Finding a crystal with a chosen formation energy among crystals that contain cadmium

The question is which of 11 crystals that contain cadmium has a formation energy of -0.768 eV/atom, within 0.060 eV/atom. The formation energy is calculated with r2SCAN in VASP 6.6.1, one candidate at a time.

Previous calculations have already provided the mean nearest-neighbour distance of all candidates, as shown here:

| candidate | structure | mean nearest-neighbour distance (Å) |
|---|---|---|
| Cd7Ge | P4/mmm | 3.11 |
| Cd3Te2Se | I4/mmm | 2.89 |
| Cd2SeS | P4/mmm | 2.79 |
| CaMg2CdSe4 | Cm | 2.61 |
| CdSe | NiAs type | 2.86 |
| Sr2CdSi2O7 | P-42_1m | 1.82 |
| MgZnCd3Te4Se | C222 | 2.70 |
| ZnCd3O4 | P-43m | 2.07 |
| Cd3Se2S | Immm | 2.78 |
| Cd3Te2S | I4/mmm | 2.79 |
| Cd3Ag2Sn | C2/m | 2.99 |

What helps in picking candidates is that, for crystals that contain cadmium, earlier results mostly pair a larger mean nearest-neighbour distance with a higher formation energy.

The calculation for Cd3Se2S, the first candidate, gives -0.663 eV/atom. We are above the target, so I chose MgZnCd3Te4Se, which has a smaller mean nearest-neighbour distance (2.70 Å). The calculation gives -0.688 eV/atom. That is too high, so the next candidate should have a smaller mean nearest-neighbour distance: CaMg2CdSe4, with 2.61 Å. It gives -1.399 eV/atom. The search stops here with nothing found. Based on the runs so far and the rule used to pick candidates, the mean nearest-neighbour distance of the crystal we are looking for has to be between 2.61 Å and 2.70 Å. Of the candidates not yet tried, none lands inside that window. For reference, the best we saw was -0.688 eV/atom for MgZnCd3Te4Se.